Finding a crystal with a required elastic constant C33 among crystals that contain tungsten

The task is to find, among 12 crystals that contain tungsten, a crystal whose elastic constant C33 is 195.71 GPa, allowing a deviation of 10.00 GPa. We calculate the candidates one after another with PET-OMat-S in UPET.

We start from earlier calculations, which provide the formation energy of each candidate. The following table summarizes them.

```
candidate           formation energy (eV/atom)
Ta3Al2W3C4 (P-3m1)                      -0.269
Ga3W2 (P4/m)                             0.297
Hf2W3N5 (P-6m2)                         -0.734
Hf2WMoN4 (P4mm)                         -0.962
VW2MoSi8 (P4/mmm)                       -0.395
TaW7 (P-4m2)                             0.084
Ta2W3CN4 (P3m1)                         -0.565
Nb2W2C3 (I4/mmm)                        -0.199
Nb5W2 (I4/mmm)                          -0.009
Pt3Ru3W2 (P-6m2)                        -0.176
W6Si2Ge (P-62m)                          0.109
ZrHf2WN4 (P-3m1)                        -1.094
```

To choose among the candidates, we can draw on earlier results for crystals that contain tungsten. In these, crystals with a higher formation energy mostly have a lower elastic constant C33.

A first calculation is made for Nb2W2C3. The result is 566.00 GPa.

Because this is too high, the next run is for Ga3W2, a crystal with a higher formation energy (0.297 eV/atom). It yields 190.01 GPa.

Its value matches the target of 195.71 GPa within the tolerance, so this crystal is the one we sought.